The question was which of 11 crystals that contain nitrogen comes to a minimum direct gap of 1.342 eV, within 0.100 eV. I calculated the minimum direct gap one candidate at a time with r2SCAN in VASP. Each candidate's mean nearest-neighbour distance was already available from earlier calculations, and the table below lists them.

| candidate | structure | mean nearest-neighbour distance (Å) |
|---|---|---|
| AlGa2PN2 | I-4m2 | 2.019 |
| Zr2As3S12N | Pm | 2.102 |
| TaPbNO2 | P4/mmm | 2.188 |
| YGaN2 | C2/m | 2.070 |
| ScAl3N4 | P-43m | 1.933 |
| GaAlN2 | I-42d | 1.904 |
| Sc2GaInN4 | P4mm | 2.166 |
| NaCNO | R3m | 1.504 |
| ThCN | C2/m | 1.995 |
| Li3N | ReO3 type | 1.933 |
| Li2GeN2 | I4/mmm | 1.840 |

Since earlier results for crystals that contain nitrogen show that a larger mean nearest-neighbour distance mostly comes with a smaller minimum direct gap, I let this guide the choice. I started with ThCN, whose minimum direct gap came out at 2.126 eV. That is too high, so next I took a crystal with a larger mean nearest-neighbour distance: Zr2As3S12N, whose mean nearest-neighbour distance is 2.102 Å. It gave 1.384 eV. This is therefore the crystal the search was meant to find, reached after two runs.